Our task is to find, among 9 films that contain selenium, a crystal whose minimum direct gap is 1.658 eV, within 0.070 eV. We use PBEsol in VASP 6.6.1 and calculate one candidate after another.

Here is the mean nearest-neighbour distance for each candidate, as found in earlier calculations:

| candidate | crystal structure | film | mean nearest-neighbour distance (Å) |
|---|---|---|---|
| MgZn3Se2S2(11-20) | P3m1 | 5.9 Å | 2.339 |
| Mg3Se2S(100) | I-4m2 | 4.1 Å | 2.427 |
| MgZn3SeS3(010) | Cm | 7.8 Å | 2.304 |
| ZnCd2SeS2(100) | Imm2 | 4.1 Å | 2.342 |
| Sn2SeS(100) | Pmn2_1 | 4.1 Å | 2.664 |
| Zn2Cd3Se2S3(11-20) | R3m | 4.1 Å | 2.357 |
| CdCu2GeSe4(100) | I-42m | 11.5 Å | 2.359 |
| MgPbSeS(11-20) | P-6m2 | 7.9 Å | 2.638 |
| Hg3Te2Se(100) | I-4m2 | 6.8 Å | 2.706 |

For films that contain selenium, a larger mean nearest-neighbour distance mostly goes with a smaller minimum direct gap, as earlier results show. That helps us decide which candidate to try.

1. We start with Zn2Cd3Se2S3(11-20). Its minimum direct gap comes out as 2.194 eV.
2. Since the result is too high, the next candidate should have a larger mean nearest-neighbour distance. We take Mg3Se2S(100) (2.427 Å) and get 3.148 eV.
3. Mg3Se2S(100) moved us away from the target, which the rule of thumb did not predict. This shows that the mean nearest-neighbour distance is only part of the story. We continue the search. We are above the target, which points to a larger mean nearest-neighbour distance. The next candidate is Hg3Te2Se(100), with a mean nearest-neighbour distance of 2.706 Å, and it gives 0.575 eV.
4. To bring the value up, we go to a crystal with a smaller mean nearest-neighbour distance: MgPbSeS(11-20), at 2.638 Å. This gives 1.623 eV.

That is the crystal we wanted. The search ends here.